At which biaxial strain in the (001) plane does the minimum direct gap of GeSnO2 (P4/nmm) reach 2.35 eV, within 0.01 eV? This was determined with r2SCAN calculations in VASP 6.6.1. Prior to computing the properties, each structure was relaxed with rev-vdW-DF2. At -1.5, -0.75, 0, +0.75 and +1.5 %, and at no other setting, runs could be performed.

A value of 2.26 eV is obtained in the first run, at 0 %. With the result too low and no direction yet known, a second calculation at +0.75 % gives 2.23 eV. From a straight line through the two most recent results, the target should be met at roughly −2.25 %. At −1.5 %, the nearest available setting, the result is 2.35 eV. The result meets the target of 2.35 eV within the tolerance, which ends the search.